At which share of Se replaced by S does CsYHgSe3 (Cmcm) have a band gap of 3.05 eV? A deviation of up to 0.04 eV is accepted. The search uses PBE0@PBE calculations run in GPAW. Each crystal structure was first relaxed with r2SCAN. The present values were calculated afterwards. No runs can be made at settings other than 0, 16.7, 50, 83.3 and 100 %.

A first run at 0 % gives 2.97 eV.

The first run used a setting at one end of the range. Its result was too low. Only settings on one side now remain. The next run uses 16.7 %. It gives 3.07 eV.

The tolerance is met. The search concludes with two runs in total.